We searched for the biaxial strain in the (0001) plane that brought the minimum direct gap of Li8HfO6 (R-3) to 5.773 eV, within 0.020 eV, using PBEsol calculations in Quantum ESPRESSO. Runs were limited to -0.8, 0, +0.8 and +1.6 %, and the answer was sought among these settings only.

The search began with a run at 0 % and a result of 5.676 eV.

Because the value was too low and one run could not tell the direction, the next run was placed at +0.8 %. It gave 5.562 eV.

Drawing a straight line through the last two results gave about -0.68 % for the target. The run at -0.8 %, the nearest possible setting, gave 5.766 eV.

That result was close enough to 5.773 eV, so the search stopped after three runs.